For 14 crystals that contain oxygen, the aim was to find one with a maximum zone-centre phonon frequency without LO shift of 1047 cm⁻¹, within 10 cm⁻¹. The maximum zone-centre phonon frequency without LO shift was obtained one candidate at a time, with SevenNet-l3i5+D3(BJ) in SevenNet 0.13.0. The table below gives the mean nearest-neighbour distance for each candidate, as obtained in earlier calculations.

| candidate | structure | mean nearest-neighbour distance (Å) |
|---|---|---|
| Sr2ZrSnO6 | I4/m | 2.184 |
| Sr2HfTiO6 | I4/m | 2.110 |
| ZrSnPb2O6 | Pmm2 | 2.128 |
| Mg2GeO4 | P-3m1 | 1.859 |
| HfSiO4 | Cmmm | 1.852 |
| NaHfNbPbO6 | F-43m | 2.183 |
| Ba7CaPb8O24 | Pm-3m | 2.331 |
| Li2MgSb2O7 | I4/mmm | 2.021 |
| LaLuMgO4 | Aem2 | 2.070 |
| In2O3 | R3m | 2.141 |
| HfZn4SiO8 | I-4 | 1.842 |
| Ca2ZrTiO6 | Amm2 | 1.999 |
| ZrHf2Si3O12 | P1 | 1.717 |
| ZrHfSi2N4O2 | P1 | 1.777 |

The candidates were chosen with the help of earlier results for crystals that contain oxygen, in which a larger mean nearest-neighbour distance mostly goes together with a lower maximum zone-centre phonon frequency without LO shift.

First, In2O3 was calculated, with a result of 580 cm⁻¹.

Too low a result was obtained, and the next candidate, ZrHfSi2N4O2, was picked for its smaller mean nearest-neighbour distance of 1.777 Å. Its result is 963 cm⁻¹.

Too low, so the search moved to a smaller mean nearest-neighbour distance, choosing ZrHf2Si3O12 at 1.717 Å. It gave 1052 cm⁻¹.

This crystal is therefore the one that was looked for, and the search was ended there.